Control of the biaxial strain in the (0001) plane to set the in-plane stress of Si7SnC8 (P3m1)

Calculations with r2SCAN (VASP) are used to find the biaxial strain in the (0001) plane that brings the in-plane stress of Si7SnC8 (P3m1) to 4.7 GPa, within 0.9 GPa. Calculations are available only at the following settings: -1.6, -0.8, +0.8 and +1.6 %.

At -1.6 %, the initial calculation yields -9.6 GPa.

It is known that more stretching needs more tensile stress. As the value so far is too low, the search moves to -0.8 %, which gives -4.7 GPa.

The linear estimate is +0.73 %. The nearest setting, +0.8 %, is calculated next and gives 4.3 GPa.

With this result inside the tolerance, the search concludes after three runs.